A search of crystals of space group Pmm2 for a given volume per atom

Which of the 10 crystals of space group Pmm2 has a volume per atom of 11.518 Å³? A result within 0.700 Å³ is accepted, and the volume per atom is obtained for each candidate separately from PBEsol calculations in Quantum ESPRESSO. Below, each candidate is listed together with its known mean atomic mass.

<table>
<tr><th>candidate</th><th>mean atomic mass (u)</th></tr>
<tr><td>Li2HfPbSe4</td><td>89.4</td></tr>
<tr><td>NbVCN</td><td>42.5</td></tr>
<tr><td>BAsC2</td><td>27.4</td></tr>
<tr><td>FeCo2Ni</td><td>58.1</td></tr>
<tr><td>PtIrSi2</td><td>110.9</td></tr>
<tr><td>KGaSeO</td><td>50.9</td></tr>
<tr><td>TiTaNbRu3</td><td>104.2</td></tr>
<tr><td>MgHgTeSe</td><td>107.9</td></tr>
<tr><td>Sr2TiSnO6</td><td>43.8</td></tr>
<tr><td>Al6Sb5P</td><td>66.8</td></tr>
</table>

Earlier results for crystals of space group Pmm2 show a tendency for a higher mean atomic mass to go with a larger volume per atom, and this tendency guides the search.

TiTaNbRu3 is calculated first. The result is 15.017 Å³. This is too high, so a crystal with a lower mean atomic mass is taken next: Li2HfPbSe4, whose mean atomic mass is 89.4 u. It gives 22.863 Å³. The rule of thumb is not followed by Li2HfPbSe4, whose result lies further from the target. Factors other than the mean atomic mass must therefore play a part, and the search is continued. As the result is too high, Sr2TiSnO6 is taken next, its mean atomic mass of 43.8 u being lower. The calculation gives 12.658 Å³. The linear estimate from the last two results is a mean atomic mass of about 38.7 u. Since NbVCN, at 42.5 u, is the closest candidate remaining, it is calculated next, giving 11.348 Å³. This crystal is therefore the one sought, and the search is ended.